# Finding the biaxial strain in the (110) plane that gives TiCo3 (Cu3Au type) a wanted density

Question: what biaxial strain in the (110) plane gives TiCo3 (Cu3Au type) a density of 8.44 g/cm³, within 0.03 g/cm³? Runs at several settings with PET-OMat-S in UPET answer it. Only the following settings can be run: -3, -1.5, 0, +1.5 and +3 %.

Run 1 is at 0 %. It gives 8.17 g/cm³. Current value: too low. Because stretching a crystal usually lowers its density, the search moves toward -3 %. Result: 8.49 g/cm³.

With the target between the values at -3 % and 0 %, the next calculation is at -1.5 %. It gives 8.34 g/cm³. No available setting meets the tolerance. The target 8.44 g/cm³ falls between the results of the neighbouring settings -3 % and -1.5 %. Of these, -3 % comes closest, at 8.49 g/cm³. Drawing a straight line between the two results, the target would be reached at about -2.5 %.